Calculations with r2SCAN in VASP are used to find a suitable pressure for Ba2NbBiO6 (P4/mmm). The target is a lattice parameter c of 8.377 Å. The tolerance is 0.010 Å. Calculations are restricted to the settings 0, 2.5, 5, 7.5 and 10 GPa.

The search starts at 0 GPa. The result is 8.578 Å. The value so far is too high. Since pressure usually shortens the lattice parameters, the next setting is taken from the side this points to. That setting is 5 GPa. It gives 8.467 Å. The linear estimate through the two latest points is 9.1 GPa. Rounded to an available setting, this is 10 GPa. The calculation there gives 8.372 Å. The target of 8.377 Å is reached within the tolerance. The search stops after three runs.

All runs from this workflow are collected in the following table. They appear in the order of execution.

| pressure (GPa) | c (Å) |
|---|---|
| 0 | 8.578 |
| 5 | 8.467 |
| 10 | 8.372 |